### Finding a crystal with a wanted elastic constant C33 among crystals of space group P4mm that contain phosphorus

Target: an elastic constant C33 of 68.2 GPa, within 2.0 GPa, among 8 crystals of space group P4mm that contain phosphorus. Candidates are computed one by one using PBEsol in VASP. Below are the mean nearest-neighbour distances of the candidates, as found in earlier calculations.

```
candidate  mean nearest-neighbour distance (Å)
Cs2Mg2SbP                                3.052
Na2Mg2SbP                                2.805
BaCa2AsP                                 2.843
K2Mg2SbP                                 2.981
BaCd2AsP                                 2.749
Rb2Mg2SbP                                3.017
GaInSbP                                  2.592
BaPd2SbP                                 2.676
```

The choice is guided by earlier results for crystals of space group P4mm that contain phosphorus: where the mean nearest-neighbour distance is larger, the elastic constant C33 is mostly lower.

First up is Rb2Mg2SbP: 32.9 GPa. Since the value is too low, we pick BaPd2SbP with its smaller mean nearest-neighbour distance (2.676 Å) and obtain 71.3 GPa. From a straight line through the last two points, the mean nearest-neighbour distance should be near 2.704 Å. We choose BaCd2AsP, with 2.749 Å, and obtain 68.3 GPa. That matches 68.2 GPa within tolerance, and this crystal is the one looked for, found after three runs.